From 9 crystals that contain zirconium, find one with a band gap of 4.5 eV, to within 0.2 eV. Candidates are calculated singly with rVV10 in VASP. The crystal structures were relaxed beforehand with another method, r2SCAN. Already available for every candidate is its mean atomic mass:

| candidate | mean atomic mass (u) |
|---|---|
| Zr2HfS6 (P-3m1) | 61.5 |
| ZrSnO4 (P2_1/c) | 45.7 |
| Zr3Ti3C2N4 (Pmm2) | 41.4 |
| ZrSiO4 (P2) | 30.6 |
| Sr2ZrSnO6 (I4/m) | 48.1 |
| ZrGeO3 (P4mm) | 42.4 |
| Zr4Hf2C3N3 (Cm) | 66.7 |
| SrZrO3 (P4mm) | 45.4 |
| Zr3Ta5N8 (Amm2) | 80.7 |

Guide for the choice: in earlier results for crystals that contain zirconium, the band gap is mostly smaller where the mean atomic mass is higher. First comes ZrSnO4. Its band gap is 2.6 eV. Too low. Next is ZrSiO4, chosen for its lower mean atomic mass of 30.6 u, and it gives 4.4 eV. This is the crystal that was looked for, so the search ends here.